Selecting among crystals of four elements by mean nearest-neighbour distance

Among 11 crystals of four elements, one is to be found whose mean nearest-neighbour distance equals 2.7529 Å within a tolerance of 0.0300 Å. The candidates are calculated one after another, with MACE-MPA-0 in MACE. Values of mean atomic mass, already available for all candidates, are listed here.

```
candidate    structure  mean atomic mass (u)
Hg2GePbO6          R-3                    78
ZrSi4Ge4C          R3m                    51
AlGa2In3Sb6         Cm                   103
Y2Sc2InN5          R3m                    45
Zr2TiGeO8         C2/m                    36
Zr2HfSiS8        P-4m2                    54
Ba2ZrHfN4         P4mm                    75
SmFeNiSn2        I-4m2                   100
V2CoNi3Sn2       Pn-3m                    72
ZrHfNb2O8           P2                    49
YbLaAl2O6        P-3m1                    46
```

For crystals of four elements, earlier results indicate that the mean nearest-neighbour distance is mostly larger where the mean atomic mass is higher. This trend is used in choosing the next candidate.

Zr2TiGeO8 is calculated first. The result is 1.9701 Å. This is too low, so a crystal with a higher mean atomic mass is taken next: SmFeNiSn2, whose mean atomic mass is 100 u. It gives 2.7026 Å. The value lies below the target. A candidate with a higher mean atomic mass is therefore needed, and AlGa2In3Sb6, with 103 u, is calculated, giving 2.7433 Å. This result is within the tolerance of the target, so the search among the crystals is complete.